For RuMo (WC type), the pressure is varied until the mean nearest-neighbour distance lies within 0.0010 Å of 2.7265 Å. The mean nearest-neighbour distance at each setting is calculated with rev-vdW-DF2 in CP2K 2026.2. Runs are available only at 0, 2.5, 5 and 7.5 GPa.

The search starts at 0 GPa, where the value is 2.7348 Å. The result so far is too high. Since pressure usually brings the atoms closer together, the next run uses 2.5 GPa, which gives 2.7268 Å. The value falls inside the tolerance, and the search ends here.